Target: a maximum zone-centre phonon frequency without LO shift of 845 cm⁻¹ for Ta2O5 (Cmmm), with a tolerance of 3 cm⁻¹. The setting to vary is the strain along [010] under uniaxial stress, and the calculations use PBE in the unnamed code. The settings available for the runs are -2, -1, 0, +1 and +2 %, and no others.

First setting: 0 %. Result: 827 cm⁻¹. That is too low. One run does not show which way to go, so a second run follows at −2 %. It gives 862 cm⁻¹. A straight line through the last two runs reaches the target at about −1.0 %. The nearest available setting is −1 %, which gives 844 cm⁻¹. That result is close enough to the target of 845 cm⁻¹, and we stop after three runs.